Matching a wanted effective electron mass within crystals of space group Amm2 that contain oxygen

The target is an effective electron mass of 0.50 mₑ, within 0.02 mₑ, and the candidates are 13 crystals of space group Amm2 that contain oxygen. Calculations with r2SCAN in VASP are run for one candidate after another. Previous calculations have determined the minimum direct gap of each candidate. These values are collected in the table below.

```
candidate   minimum direct gap (eV)
Sr2HfPbO6                      1.76
K3TaNb2O9                      2.82
ZrSiSn2O6                      2.39
MgSiP2O8                       4.48
ZnCdGe4O10                     2.47
KYSn2O6                        3.05
ZnSnO3                         0.90
SrTi3Pb2O9                     2.70
MgSiAs2O8                      2.99
ZnCdSi4O10                     3.98
MgSiSb2O8                      1.78
LuHfAlO5                       4.11
NaScHf2O6                      4.12
```

For crystals of space group Amm2 that contain oxygen, earlier results indicate that the effective electron mass is mostly larger where the minimum direct gap is larger. The search uses this to decide which candidate to try.

The first calculation is for NaScHf2O6. Its effective electron mass comes out as 0.71 mₑ. The result is above the target. The search therefore moves to a crystal with a smaller minimum direct gap, K3TaNb2O9 (2.82 eV), which gives 0.51 mₑ. That meets the target of 0.50 mₑ within the tolerance, and the search stops after two runs.